Finding the biaxial strain in the (001) plane at which ZrTiO4 (I-4m2) reaches a target density

Target: a density of 4.208 g/cm³ (tolerance 0.005 g/cm³) for ZrTiO4 (I-4m2), to be reached by adjusting the biaxial strain in the (001) plane. Method PET-OMat-S, code UPET. No settings other than -1, 0, +1 and +2 % can be run.

The first run, at 0 %, gives 4.276 g/cm³. Because stretching a crystal usually lowers its density, a value that is too high calls for a move toward +1 %. That run gives 4.245 g/cm³. The last two results, joined by a straight line, reach the target at about +2.2 %. At +2 %, the nearest available setting, the result is 4.210 g/cm³. This matches the target within tolerance. Three runs in total.